A search among crystals that contain lithium for a given formation energy

We want to find, among 11 crystals that contain lithium, one whose formation energy is −0.82 eV/atom to within 0.09 eV/atom. Each candidate is calculated in turn with r2SCAN in the unnamed code.

Below is the volume per atom of every candidate as obtained in earlier calculations.

| candidate | structure | volume per atom (Å³) |
|---|---|---|
| LiAuS | Fddd | 19.06 |
| LiAlCd2Se4 | I-42m | 25.96 |
| Li9Bi2Sb | Immm | 18.37 |
| LiZrNbAu | Pmm2 | 17.78 |
| Li3PO4 | Pmn2_1 | 9.58 |
| LiLaSi3 | I4mm | 18.79 |
| RbLiTaNbO6 | R3m | 12.91 |
| Li2VO2F | C2/m | 8.28 |
| LiGaSnS4 | I-4 | 23.45 |
| Sr2LiReO6 | Fm-3m | 12.08 |
| Li8Se3SO16 | P1 | 12.51 |

Earlier results for crystals that contain lithium show that those with a larger volume per atom mostly have a higher formation energy, and this guides which candidate to try next.

A first calculation for Sr2LiReO6 gives a formation energy of −2.57 eV/atom. Because the result is too low, we choose LiGaSnS4 next, whose volume per atom of 23.45 Å³ is larger. Its value is −0.88 eV/atom. That matches the target of −0.82 eV/atom closely enough, and this crystal is the one the search was after.